# A screen of crystals that contain indium for a chosen minimum direct gap

The task is to find, among 14 crystals that contain indium, a crystal with a minimum direct gap of 2.2 eV, within 0.1 eV. Each candidate is calculated in turn with PBEsol in the unnamed plane-wave code.

From earlier calculations we already know the formation energy of each candidate:

| candidate | structure | formation energy (eV/atom) |
|---|---|---|
| CsInS2 | I4/mcm | -0.95 |
| AlGaInP3 | Imm2 | -0.38 |
| Al2InB2N5 | R3m | -0.63 |
| Ga2InP3 | Imm2 | -0.33 |
| LaIn2N3 | P-3m1 | -0.32 |
| Al2In3N5 | Imm2 | -0.54 |
| Sc2Ga5InN8 | P-42m | -0.73 |
| InTlTe2 | I4/mcm | -0.33 |
| Y3Sc2InN6 | P3m1 | -1.54 |
| ScAl2InN4 | I-4 | -1.11 |
| AlGaIn3P5 | Cm | -0.31 |
| ScInO3 | Cm | -2.54 |
| Al2InAsP2 | P3m1 | -0.40 |
| GaInF6 | R-3 | -2.57 |

For crystals that contain indium, earlier results suggest a simple guide: a higher formation energy usually comes with a smaller minimum direct gap.

The search begins with Sc2Ga5InN8, which gives 2.0 eV.

Too low. We move to CsInS2, whose formation energy is lower at -0.95 eV/atom, and get 2.1 eV.

This crystal is the one we were looking for, and the search stops here.